Pressure and the mean nearest-neighbour distance of Os (hcp)

Calculations with PBEsol in VASP are used to determine the pressure at which Os (hcp) has a mean nearest-neighbour distance of 2.6644 Å, within 0.0006 Å. Because the runs were restricted to 0, 1.5, 3, 4.5 and 6 GPa, intermediate settings are not considered here.

At 0 GPa, the initial calculation yields 2.6702 Å. Given that pressure usually brings the atoms closer together, and that the present value is too high, the setting 1.5 GPa follows. Its result is 2.6674 Å.

A straight line through the last two runs reaches the target at about 3.1 GPa. The nearest available setting is 3 GPa, which gives 2.6646 Å. Since the target of 2.6644 Å is met within the tolerance, the search stops here.

The runs described above are listed below in the order in which they were carried out.

| pressure (GPa) | mean nearest-neighbour distance (Å) |
|---|---|
| 0 | 2.6702 |
| 1.5 | 2.6674 |
| 3 | 2.6646 |